To find a band gap of 1.4 eV, within 0.1 eV, among 10 crystals that contain zinc, we evaluate the candidates one at a time with HSE06@PBE in GPAW. The structures we use had previously been relaxed with a different method, PBE.

The known mean atomic mass of the candidates is collected in the following table.

```
candidate    structure  mean atomic mass (u)
Na3YZnSe4        P-43m                    60
SrZnNF          P4/nmm                    47
Mg3ZnO4         I4/mmm                    25
Mg2ZnGeO4         P4mm                    31
MgZn5Pb2Te8       P3m1                   112
MgZn5O6             Cm                    37
CaZnO2           P-4m2                    34
Zn2Al3InO8          Cm                    32
Mg3ZnO4           Pmmm                    25
Zn3SeS2           C222                    57
```

The search draws on a trend among crystals that contain zinc: in earlier results, those with a higher mean atomic mass mostly show a smaller band gap. The search starts with Zn3SeS2, whose band gap comes out at 2.0 eV. That is too high, so the next candidate has a higher mean atomic mass: Na3YZnSe4, at 60 u. It gives 2.3 eV. The result for Na3YZnSe4 moves away from the target, against the rule of thumb, so the mean atomic mass is not all that matters. The search goes on. Since the value is too high, the search moves to MgZn5Pb2Te8, whose mean atomic mass is higher at 112 u. Its result is 1.4 eV. With this result, the search has found the crystal it looks for.